**Biaxial strain in the (0001) plane as a control on the density of InTe (P6_3/mmc)**

The task is to find the biaxial strain in the (0001) plane at which the density of InTe (P6_3/mmc) reaches 5.81 g/cm³, within 0.02 g/cm³, using PBE+D3(BJ) calculations in Quantum ESPRESSO. The available settings were limited to -3.6, -2.4, -1.2 and 0 %.

Starting at 0 %, the calculation gives 5.71 g/cm³. With the value too low, the choice of the next setting follows from the fact that stretching a crystal usually lowers its density. It is −2.4 %, with a result of 5.91 g/cm³. A straight line through the last two runs reaches the target at about −1.2 %. The nearest available setting is −1.2 %, which gives 5.80 g/cm³. Here the target of 5.81 g/cm³ is met within the tolerance, after three runs in total.

All runs described above are listed below in the order in which they were made.

```
strain (%),density (g/cm³)
0,5.71
-2.4,5.91
-1.2,5.80
```